## The share of Se replaced by P required for a set work function in Ti2TaSe6 (sheet)

We seek the share of Se replaced by P at which Ti2TaSe6 (sheet) has a work function of 5.03 eV, to within 0.01 eV. The work function is calculated with PBEsol using the unnamed plane-wave code. Consider only 0, 5.56, 8.33 and 16.67 %, since runs at any other setting are not possible here.

The first run, at 8.33 %, gives 5.12 eV. Too high. To learn which way to move, a second run follows at 0 %, giving 5.03 eV. This meets the target of 5.03 eV within the tolerance. The search ends after two runs.